Searching crystals that contain nitrogen for a chosen minimum direct gap

The aim is to find, among 10 crystals that contain nitrogen, a crystal with a minimum direct gap of 0.89 eV, allowing 0.04 eV. Calculations with r2SCAN in VASP 6.6.1 are done for one candidate after another. Before these calculations, the crystal structures had been relaxed with PBEsol.

Each candidate's mean atomic mass, known beforehand, appears in the table below.

| candidate | structure | mean atomic mass (u) |
|---|---|---|
| YInN2 | P3m1 | 57.9 |
| Sc5GaN6 | P-6m2 | 31.5 |
| Sr2NbGaN4 | P4mm | 49.2 |
| Zr3N4 | Fd-3m | 47.1 |
| YScIn2N4 | R-3m | 52.4 |
| GaInN2 | Pmc2_1 | 53.1 |
| GaIn2N3 | Imm2 | 56.9 |
| YScAlN3 | Imm2 | 33.8 |
| YGa4N5 | R-3m | 43.8 |
| Al3InN4 | P3m1 | 31.5 |

Within crystals that contain nitrogen, earlier results link a higher mean atomic mass to a smaller minimum direct gap in most cases, which offers a guide for the search.

1. For Sc5GaN6, the first candidate, the calculated minimum direct gap is 1.95 eV.
2. This is too high, so a crystal with a higher mean atomic mass is chosen next: GaInN2, with a mean atomic mass of 53.1 u. It gives 0.87 eV.

This crystal is therefore the one being looked for, and the search stops.